Which of 11 point defects in crystals that contain oxygen has a change in volume per atom of 5.23 %, within 0.30 %? The change in volume per atom is calculated with PBEsol in VASP 6.6.1, one candidate at a time.

The table below lists the distance to the site's neighbours for each candidate, as obtained in earlier calculations.

```json
[
  {"candidate": "GaInO3", "crystal structure": "R-3", "defect": "25% Pb", "mean distance to neighbours (Å)": 2.2879},
  {"candidate": "ZnCdO2", "crystal structure": "P3m1", "defect": "Cl-doped, cell of 36 atoms", "mean distance to neighbours (Å)": 2.5409},
  {"candidate": "K2ZrO3", "crystal structure": "Pnma", "defect": "Ca-doped, cell of 24 atoms", "mean distance to neighbours (Å)": 2.5391},
  {"candidate": "MgSO4", "crystal structure": "Pnma", "defect": "6.25% N", "mean distance to neighbours (Å)": 1.5612},
  {"candidate": "ZnHgSeSO8", "crystal structure": "Pm", "defect": "F-doped, cell of 24 atoms", "mean distance to neighbours (Å)": 2.2093},
  {"candidate": "ScAl2GaO6", "crystal structure": "Imm2", "defect": "N-doped, cell of 40 atoms", "mean distance to neighbours (Å)": 1.9859},
  {"candidate": "Si2GeO6", "crystal structure": "C2", "defect": "25% B", "mean distance to neighbours (Å)": 1.4632},
  {"candidate": "Mg3ZnO4", "crystal structure": "Pmm2", "defect": "16.7% Li, +0.75% biaxial strain in the (010) plane", "mean distance to neighbours (Å)": 2.0863},
  {"candidate": "Zr3HfO8", "crystal structure": "P-4m2", "defect": "8.33% La", "mean distance to neighbours (Å)": 2.3570},
  {"candidate": "SiGeO4", "crystal structure": "I-4", "defect": "Ga-doped, cell of 30 atoms", "mean distance to neighbours (Å)": 1.8200},
  {"candidate": "VZn2AsO7", "crystal structure": "Cm", "defect": "N-doped, cell of 33 atoms", "mean distance to neighbours (Å)": 1.8184}
]
```

In earlier results for point defects in crystals that contain oxygen, the change in volume per atom is mostly larger where the distance to the site's neighbours is larger. This was taken as a guide for the search among point defects in crystals that contain oxygen.

For N-doped ScAl2GaO6, taken first, the change in volume per atom is found to be 0.89 %.

Below target, hence a candidate with a larger distance to the site's neighbours: Ca-doped K2ZrO3 (distance to the site's neighbours 2.5391 Å) gives 5.28 %.

With this result the search ends, since this crystal is the one being looked for.